# Finding the biaxial strain in the (100) plane that gives TaNbAl2O8 (Cm) the wanted mean nearest-neighbour distance

I need the biaxial strain in the (100) plane at which TaNbAl2O8 (Cm) has a mean nearest-neighbour distance of 1.8458 Å, with a tolerance of 0.0010 Å. To find it I ran r2SCAN calculations in VASP at several settings. I can run the calculation at -3, -2, -1 and 0 % and at no other setting.

My first setting was 0 %, which gives 1.8607 Å.

It is known that stretching a crystal usually moves its atoms apart. The value I have is too high, so I stepped to -2 % on the appropriate side and obtained 1.8465 Å. This value is acceptable, and I stopped the search.